The objective was a minimum direct gap of 2.875 eV, within 0.100 eV, from one of 10 crystals of space group R-3. Candidates were calculated one after another in the unnamed plane-wave code with PBE. The mean atomic mass of each candidate was already known and is listed below.

| candidate | mean atomic mass (u) |
|---|---|
| Ba2InSbO6 | 60.7 |
| Al3InO6 | 29.2 |
| Al2S3 | 30.0 |
| Cr2S3 | 40.0 |
| Al2O3 | 20.4 |
| ZnPtF6 | 46.8 |
| GaIn3O6 | 51.0 |
| Li2TaAsO6 | 36.6 |
| Ba2LaTaO6 | 69.1 |
| In2S3 | 65.2 |

For crystals of space group R-3, earlier results indicated that the minimum direct gap was mostly smaller where the mean atomic mass was higher. The search made use of this.

The first candidate was In2S3, with a minimum direct gap of 0.469 eV.

With the result too low, the search moved to a lower mean atomic mass: Cr2S3 (40.0 u), which gave 0.598 eV.

Too low. The next candidate, Al3InO6, had a lower mean atomic mass (29.2 u) and gave 3.640 eV.

Drawing a straight line through the last two points gave a mean atomic mass of about 31.9 u. Al2S3, with 30.0 u, was nearest among those left and yielded 2.411 eV.

The search was closed after four runs with no crystal found. The guiding rule and the results placed the required mean atomic mass between 29.2 u and 30.0 u. No remaining candidate had a mean atomic mass in that interval. The nearest value recorded was 2.411 eV, for Al2S3.